The aim is to find the share of S replaced by Se at which Cd2TeS (P3m1) has a lattice parameter c of 7.253 Å, within 0.005 Å. Each run is a Stillinger-Weber calculation in LAMMPS. No settings other than 0, 33.3, 66.7 and 100 % can be run.

Run 1, at 0 %: 7.161 Å. Because the first run sat at the edge of the range and its value was too low, the search can only move in one direction. 33.3 % is next and yields 7.188 Å.

The direction was right, but the step was too short. Continuing to 66.7 % gives 7.219 Å. Still short of the target in the same direction, so the next run is at 100 %. It gives 7.252 Å. That meets the target of 7.253 Å. Search complete.